Among 13 crystals that contain gallium, which one reaches a minimum direct gap of 1.415 eV within 0.100 eV? TPSS calculations in VASP test one candidate at a time. Before these calculations, the structures had been relaxed with r2SCAN.

The mean atomic mass of each candidate is already known:

```
candidate    structure  mean atomic mass (u)
AlGa2InSb4        Pmm2                 96.04
GaAl3N4             Cc                 25.84
GaCuS2           I-42d                 49.35
AlGa4Sb5           R3m                 91.47
AlGa3InAs4P         Cm                 68.16
GaAlN2          Pca2_1                 31.18
Ga2HgSe4           I-4                 93.70
ZnGa2SnN4        I-42m                 47.45
Ga2CuAgSe4         I-4                 78.34
Sc3Al3Ga2P8       Cmm2                 37.69
HfZnGa2N4        I-42m                 54.92
GaAgTe2          I-42d                108.20
AlGaCdTe2S2         C2                 75.49
```

For crystals that contain gallium, earlier results link a higher mean atomic mass to a smaller minimum direct gap in most cases. The choice of the next candidate follows this trend.

For the first candidate, GaAlN2, the minimum direct gap comes out as 3.013 eV. The value is too high. With a higher mean atomic mass of 75.49 u, AlGaCdTe2S2 is next and gives 1.404 eV. This is the crystal that was looked for, and the search stops here.